The question: which of 12 crystals of four elements has an effective electron mass of 1.567 mₑ, within 0.060 mₑ? We calculate the effective electron mass with r2SCAN in GPAW 26.7.0, one candidate at a time.

For reference, these are the band gaps of the candidates from earlier calculations.

| candidate | structure | band gap (eV) |
|---|---|---|
| CsMo2BiO8 | P-3m1 | 3.81 |
| NaAsCO | R3m | 3.22 |
| SnPb5TeSe5 | P3m1 | 0.51 |
| Sc2AlInO6 | Cm | 4.18 |
| Y2AlIn3N6 | Cm | 0.91 |
| Zn5HgTe3S3 | P3m1 | 0.51 |
| KAs4IO6 | P6/mmm | 2.99 |
| Mg2TiSiO6 | R3 | 3.92 |
| Na12Zn2SeS7 | P3m1 | 2.60 |
| Li5PS4Cl2 | Amm2 | 3.09 |
| KNaIn2Te4 | I422 | 1.20 |
| Mg2ZnCdSe4 | Cm | 2.00 |

The choice is guided by earlier results for crystals of four elements, in which those with a larger band gap mostly have a larger effective electron mass.

The first candidate is SnPb5TeSe5, and its effective electron mass comes out as 0.148 mₑ.

The value is too low. Going to a larger band gap, the next candidate is Li5PS4Cl2 at 3.09 eV, giving 1.189 mₑ.

The last two results, joined by a straight line, suggest a band gap of about 4.03 eV. Nearest among the rest is Mg2TiSiO6 with 3.92 eV, and it comes out at 2.466 mₑ.

A straight line through the last two results puts the target at a band gap of about 3.34 eV. Of those left, NaAsCO comes nearest (3.22 eV), and it gives 0.656 mₑ.

A linear estimate from the last two results points to a band gap of roughly 3.57 eV. The closest remaining candidate is CsMo2BiO8, at 3.81 eV, which gives 1.604 mₑ.

The result for CsMo2BiO8 is 1.604 mₑ, which meets the target of 1.567 mₑ, and we stop after five runs.